The aim is to find, among 13 crystals that contain gallium, a crystal whose elastic constant C12 is 130.1 GPa, to within 5.0 GPa. Candidates are calculated one after the other using SevenNet-0+D3(BJ) in SevenNet. Here are the candidates together with their mean nearest-neighbour distance, as found in earlier calculations.

```
candidate           mean nearest-neighbour distance (Å)
ScGa2InO6 (R3)                                     1.99
Al2GaInO6 (P-6m2)                                  1.98
Al2GaInSe6 (R3)                                    2.54
Ga8Se5S3 (P3m1)                                    2.42
Ga3InSe4 (P3m1)                                    2.51
Ga2Tl2TeSe3 (P3m1)                                 2.63
ScGaCu2O4 (P-3m1)                                  1.90
SrLi3GaTe4 (P-43m)                                 2.76
MgZnGa4O8 (F-43m)                                  1.99
AlGa4N5 (R3m)                                      1.93
GaInSe2 (R3m)                                      2.57
Al3Ga5Se6S2 (P3m1)                                 2.43
LuGa2InO6 (P-3m1)                                  2.00
```

Among crystals that contain gallium, a larger mean nearest-neighbour distance has mostly gone with a lower elastic constant C12 in earlier results. That is a useful guide for picking the next candidate.

The first crystal calculated is Ga2Tl2TeSe3. Its elastic constant C12 is 24.5 GPa.

Since the result is below the target, a crystal with a smaller mean nearest-neighbour distance comes next. ScGa2InO6, at 1.99 Å, gives 158.2 GPa.

That is above the target. Next comes LuGa2InO6, with a larger mean nearest-neighbour distance of 2.00 Å, and it gives 134.6 GPa.

This crystal is within the tolerance, and the search is complete.